The aim is to find the biaxial strain in the (0001) plane at which TaNbC2 (R-3m) attains a volume per atom of 11.50 Å³, to within 0.04 Å³. Calculations with r2SCAN+D3(BJ) in the unnamed plane-wave code provide the answer. We restrict the runs to -3, -1.5, 0, +1.5 and +3 %, and no intermediate settings are computed.

A first run at −1.5 % returns 10.86 Å³. The current result is too low, and stretching a crystal usually gives it more volume. The next run therefore uses 0 % and yields 11.07 Å³. Drawing a straight line through the two latest results puts the target near +3.1 %. At +3 %, the closest setting on offer, the result is 11.51 Å³. This meets the target of 11.50 Å³ within the tolerance, so no further runs are needed.